The pressure at which H13C14S2N2 (P-1) reaches a given lattice parameter c

The task is to find the pressure at which H13C14S2N2 (P-1) has a lattice parameter c of 17.3143 Å, within 0.0500 Å. The runs use r2SCAN+D3(BJ) in the unnamed plane-wave code. Runs can be made only at 0, 1.5, 3 and 4.5 GPa. Settings in between cannot be run.

First run: 0 GPa, giving 18.0928 Å. Because pressure usually shortens the lattice parameters and the current value is too high, the next setting to try is 3 GPa. This yields 17.3402 Å. The result is close enough to the target 17.3143 Å. No further run is needed.